## Finding the share of Al replaced by Ge that gives Al4AsP3 (Pm) a target maximum gap near the Fermi level

We look for the share of Al replaced by Ge that brings the maximum gap near the Fermi level of Al4AsP3 (Pm) to 0.970 eV, allowing a deviation of 0.020 eV. Each run uses PBEsol in GPAW. Runs are possible at 0, 4.17, 6.25 and 12.5 % and at no other setting.

Starting at 4.17 %, we obtain 1.314 eV.

Too high so far. To learn which way the value moves, we make a second run at 12.5 %, which gives 0.970 eV. That result is close enough to 0.970 eV, and the search stops after two runs.